### Finding the thickness of a film with (001) faces at which Fe (bcc) reaches a target net spin moment per atom

Calculations with PBE in GPAW with local orbitals are used to determine the thickness of a film with (001) faces at which the net spin moment per atom of Fe (bcc) equals 2.79 μB, within a tolerance of 0.02 μB. Runs are available at 4.2, 7.1, 9.9 and 12.7 Å and at no other settings.

The first run, at 7.1 Å, gives 2.66 μB. The result falls short of the target. With only one run, the direction is not yet known, so 12.7 Å is tried next, giving 2.46 μB. The value moved away from the target. The search therefore turns to 4.2 Å, on the other side, which gives 2.79 μB. This result lies within the tolerance of the target, and the search ends here.